## Choice of pressure for a target lattice parameter c in Ti2MoN3 (Immm)

This entry determines, by PBEsol calculations in Quantum ESPRESSO, the pressure at which Ti2MoN3 (Immm) attains a lattice parameter c of 9.0720 Å within 0.0050 Å. The available settings are limited to 0, 3, 6 and 12 GPa. No other settings can be run.

At 3 GPa the result is 9.0414 Å. Because pressure usually shortens the lattice parameters, a value that is too low tells me which side to search. I choose 0 GPa and obtain 9.0694 Å. This run settles the question. The setting 0 GPa gives 9.0694 Å.